Which of 10 crystals of space group Pnma that contain boron has a formation energy of -0.293 eV/atom, within 0.030 eV/atom? Candidates are calculated one by one, using PBE in VASP 6.6.1.

The volume per atom of each candidate is known from earlier calculations and is listed below.

\begin{tabular}{lr}
\hline
candidate & volume per atom (Å³) \\
\hline
SrCo4B & 13.46 \\
YFeB2 & 11.57 \\
TiB & 10.66 \\
TbMnBC & 12.16 \\
NbNiB2 & 9.73 \\
FeB & 7.96 \\
TaNiB2 & 9.62 \\
BaFe4B & 14.59 \\
TaCoB2 & 9.56 \\
VNiB2 & 8.71 \\
\hline
\end{tabular}

Earlier results for crystals of space group Pnma that contain boron show that those with a larger volume per atom mostly have a higher formation energy. This guides the choice of candidates.

First candidate: SrCo4B, giving a formation energy of 0.048 eV/atom.

Being too high, this points towards a smaller volume per atom. The candidate YFeB2, with a volume per atom of 11.57 Å³, gives -0.485 eV/atom.

The straight line through the two latest results meets the target at a volume per atom of about 12.25 Å³. Among the remaining crystals TbMnBC, with 12.16 Å³, is closest, and its result is -0.078 eV/atom.

Search closed after three runs. On the results to date and the rule used to guide the search, the required crystal should have a volume per atom between 11.57 Å³ and 12.16 Å³. None of the candidates not yet tried falls within that range. The nearest result was that of YFeB2, at -0.485 eV/atom.